The question here is at which share of As replaced by P the entropy at 298 K of AlAs (zinc blende) reaches 26.00 J/(K·mol of atoms), within 0.30 J/(K·mol of atoms). We'll answer it with PBEsol calculations in VASP 6.6.1. We can only run it at 0, 25, 50, 75 and 100 %, so those are the settings to pick from.

The first run, at 75 %, gives 22.83 J/(K·mol of atoms).

The value is below the target, but one run doesn't tell us which way to move. At 25 % we get 26.04 J/(K·mol of atoms).

This result meets the target within the tolerance, and with two runs made, we're finished.